We look for the pressure that gives KYSn2O6 (Amm2) a volume per atom of 12.845 Å³, within 0.030 Å³. Each run is an r2SCAN calculation in VASP. The available settings are 0, 2.5, 5 and 7.5 GPa. No other values can be used.

Run 1 is at 0 GPa. We get 13.251 Å³. The value so far is too high. Since pressure lowers the volume per atom, we move to 5 GPa. It gives 12.837 Å³. This lies within the tolerance. The search took two runs.